This search finds the biaxial strain in the (10-10) plane that gives MgCd2S3 (P6_3mc) a volume per atom of 24.668 Å³, within 0.040 Å³. Each run is a PET-MAD-S 1.6 calculation in UPET. The accessible settings are limited to -2, -1, 0, +1 and +2 %.

At 0 %, the first run yields 24.465 Å³. So far the result is too low. Because stretching a crystal usually gives it more volume, the search moves to +2 %. The result there is 24.886 Å³. A straight line through the last two runs reaches the target at about +1.0 %. The nearest available setting, +1 %, gives 24.680 Å³. That result meets the target of 24.668 Å³ within the tolerance. The search stops after three runs.